The question was at which thickness of a film with (100) faces the surface energy of Hf2SiC (Pmn2_1) reached 2.30 J/m², within 0.01 J/m². We answered it with PBEsol calculations in the unnamed plane-wave code. The answer had to come from runs at 4.8, 6.4, 8 and 9.6 Å. Those were the only settings allowed.

A first run at 6.4 Å came out at 2.32 J/m². That was too high. One run did not show which way to go, so we tried 9.6 Å. It gave 2.23 J/m². One result at 6.4 Å was on one side and one at 9.6 Å on the other. We ran at 8 Å, between them, and got 2.30 J/m². The result was close enough to the target of 2.30 J/m². The search ended after three runs.